# Searching films that contain zinc for a target ionisation energy

We search 12 films that contain zinc for an ionisation energy of 4.3 eV, within 0.1 eV, calculating one candidate at a time with PBE in VASP 6.6.1. From earlier calculations we already have the mean nearest-neighbour distance of each candidate, and we put them in a table.

| candidate | crystal structure | film | mean nearest-neighbour distance (Å) |
|---|---|---|---|
| Zn2CdSe3(010) | Imm2 | 18.7 Å | 2.4946 |
| Na2MgZnSb2(100) | – | 9 Å, Mg at the surface | 2.8812 |
| Mg2ZnCdS4(11-20) | P3m1 | 6.0 Å | 2.3829 |
| ZnSiP2(110) | I-42d | 9.6 Å | 2.2644 |
| Mg2Zn3O5(100) | C2/m | 13.6 Å | 2.0836 |
| ZnAs(010) | Pbca | 7.3 Å | 2.4638 |
| SrZn2Sb2(11-20) | P-3m1 | 4.6 Å | 2.7937 |
| ZnCd2Te3(11-20) | P3m1 | 9.2 Å | 2.7293 |
| La2ZnP2Te(11-20) | P-6m2 | 9.2 Å | 2.5741 |
| Mg2Zn2HgTe5(11-20) | R3m | 6.8 Å | 2.7017 |
| ZnTe(110) | zinc blende | 8.7 Å | 2.6270 |
| ScZnInO4(11-20) | R3m | 5.2 Å | 1.9839 |

Among films that contain zinc, a larger mean nearest-neighbour distance mostly goes with a lower ionisation energy, judging by earlier results. That guides our choice here. We start with Mg2Zn3O5(100), and its ionisation energy comes out at 5.2 eV. The result is above the target, so we go for a larger mean nearest-neighbour distance. With ZnAs(010), at 2.4638 Å, we get 4.9 eV. That lands too high. We choose Mg2Zn2HgTe5(11-20), which has a larger mean nearest-neighbour distance of 2.7017 Å, and get 5.3 eV. The result for Mg2Zn2HgTe5(11-20) moves away from the target, against the rule of thumb, so mean nearest-neighbour distance is not all that matters. We keep searching. Since we're above the target, we try Na2MgZnSb2(100), with its larger mean nearest-neighbour distance of 2.8812 Å. It gives 3.4 eV. We take a linear estimate through the last two results: a mean nearest-neighbour distance of about 2.7962 Å. The best match left is SrZn2Sb2(11-20), at 2.7937 Å, which gives 4.3 eV. So this is the crystal we are looking for, and we stop after five runs.